For ZrPtGe (half-Heusler), the task is to find the biaxial strain in the (001) plane at which the density equals 10.542 g/cm³ to within 0.020 g/cm³. The runs below are r2SCAN calculations done in VASP. Calculations are available at -4.5, -3, -1.5 and 0 % and at no other settings.

The search begins with a run at 0 %, which gives 10.149 g/cm³.

At this point the value is too low. It is known that stretching a crystal usually lowers its density, so the search moves to -3 %. The result there is 10.413 g/cm³.

The last two runs define a straight line, which crosses the target at about -4.5 %. At -4.5 %, the nearest available setting, the result is 10.541 g/cm³.

This meets the tolerance, and the search finishes.

All runs described so far are summarised below, in the order in which they were performed.

```
strain (%)  density (g/cm³)
0                    10.149
-3                   10.413
-4.5                 10.541
```